Among 12 silicon-doped crystals, we looked for a crystal whose substitution energy came to 0.4 eV, to within 0.1 eV, running PET-OMat-S in UPET for one candidate at a time.

From earlier calculations we already had the change in volume per atom of each candidate, listed below.

| candidate | crystal structure | defect | change in volume (%) |
|---|---|---|---|
| ScTaGe2Te2 | P4mm | Si-doped, cell of 24 atoms | -0.551 |
| GaAl3N4 | Pm | Si-doped, cell of 32 atoms | -1.083 |
| ScAlGa2N4 | P-42m | Si-doped, cell of 32 atoms | -1.048 |
| SrAlSnH | P3m1 | Si-doped, cell of 36 atoms | -1.737 |
| Al6AsP5 | Cm | Si-doped, cell of 36 atoms | 1.032 |
| Mg2GeO4 | spinel | Si-doped, cell of 56 atoms | -0.866 |
| Al2Ga2PN3 | P3m1 | Si-doped, cell of 32 atoms | -0.153 |
| Al2Ga2As3P | Pm | Si-doped, cell of 32 atoms | -0.459 |
| B3PN2 | P3m1 | Si-doped, cell of 24 atoms | -0.539 |
| Sc2AlInO6 | R3 | Si-doped, cell of 40 atoms | -0.823 |
| AlGa3P4 | P-4m2 | Si-doped, cell of 32 atoms | 0.759 |
| Ga3In3As5P | R3 | Si-doped, cell of 48 atoms | -1.187 |

For silicon-doped crystals, earlier results suggested that when the change in volume per atom was larger, the substitution energy was mostly higher too. That steered the choice. We started with Si-doped B3PN2, which gave 1.2 eV. To bring the value down, the next pick had a smaller change in volume per atom. It was Si-doped ScAlGa2N4, whose change in volume per atom was -1.048 %, and the result was 0.4 eV. This was the crystal we wanted, so we stopped there.